The strain along [001] under uniaxial stress is varied until the volume per atom of AlIn2SbAs2 (Imm2), calculated with r2SCAN in GPAW, lies within 0.02 Å³ of 28.74 Å³. Calculations are available only at -1.2, 0, +1.2 and +2.4 %.

A first run at 0 % yields 28.53 Å³. The value so far is too low. Since stretching a crystal usually gives it more volume, the next setting is +2.4 %, which gives 28.75 Å³. That is close enough to 28.74 Å³. The search needed two runs in all.